## Searching point defects in crystals that contain sulfur for a target maximum gap near the Fermi level

This search covers 9 point defects in crystals that contain sulfur. The goal is a maximum gap near the Fermi level of 0.45 eV within 0.05 eV, and candidates are calculated one after another using PBE in CP2K 2026.2. For each candidate we already have the change in volume per atom from previous calculations, as listed here:

| candidate | crystal structure | defect | change in volume (%) |
|---|---|---|---|
| WSBr | F-43m | 12.5% Te | 1.44 |
| Pb3Se2S | Immm | Li-doped, cell of 30 atoms | -2.57 |
| SrS | rock salt | Ba-doped, cell of 32 atoms | 1.35 |
| LaCuSO | P4/nmm | 25% As | 2.35 |
| Cd3SeS2 | P3m1 | 16.7% As | -0.10 |
| Pb2SeS | R-3m | 14.3% P, +1.5% biaxial strain in the (0001) plane | -0.24 |
| CdZnS2 | P-4m2 | Au-doped, cell of 32 atoms | -0.90 |
| SnPbTeS | R3m | Ga-doped, cell of 28 atoms | -3.75 |
| ZnHgS2 | P3m1 | 25% Ga | -1.04 |

For point defects in crystals that contain sulfur, previous results indicate that the maximum gap near the Fermi level mostly rises with the change in volume per atom: a larger change in volume per atom tends to mean a larger maximum gap near the Fermi level. The choice of candidate follows this trend.

We start with Ga-doped SnPbTeS. It gives 0.20 eV.

The result falls short, so we pick Li-doped Pb3Se2S, with a larger change in volume per atom of -2.57 %. Its result is 0.49 eV.

This is close enough to the target, and the search among the candidates ends here after two runs.